Using GPAW 26.7.0 with HSE06@PBE, we search for the pressure at which the minimum direct gap of Ga2B2AsN3 (Pmm2) equals 1.73 eV, allowing 0.03 eV. Structural relaxation was done separately, with rVV10. Runs can be performed at 0, 1, 2, 3 and 4 GPa, but not at any intermediate setting.

We start at 2 GPa, which gives 1.53 eV. Too low so far. To see which way to move, we add a run at 3 GPa, giving 1.37 eV. By a linear estimate the target lies near 0.7 GPa. The nearest setting we can use is 1 GPa, which gives 1.71 eV. With 1.71 eV at 1 GPa, the target of 1.73 eV is reached. In all, three runs were needed.